The question is which of 8 crystals of four elements reaches a degree of spin polarisation near the Fermi level of 28.2 %, with a tolerance of 2.0 %. rSCAN calculations in GPAW test one candidate at a time. Geometries come from a prior relaxation with PBEsol.

Known for all candidates is the mean atomic mass, listed here:

```
candidate  structure  mean atomic mass (u)
TiWCN           P3m1                    64
CoNiPtRu        Pmmm                   103
CoCuAgSn       F-43m                    87
Fe2BiSbO6         R3                    54
Li2TiNiS4       P2/m                    31
FeCoNiPt        Pmmm                    92
Fe2BiAsO6         R3                    49
SrLa2FeO6        R-3                    52
```

Among crystals of four elements, a higher mean atomic mass mostly goes with a lower degree of spin polarisation near the Fermi level, according to earlier results. The choice of candidate follows this.

1. The search starts with Fe2BiSbO6, which gives 31.7 %.
2. The result is too high. Next is TiWCN, whose mean atomic mass is higher at 64 u, and it gives 28.2 %.

The answer is TiWCN, with 28.2 %, after two runs.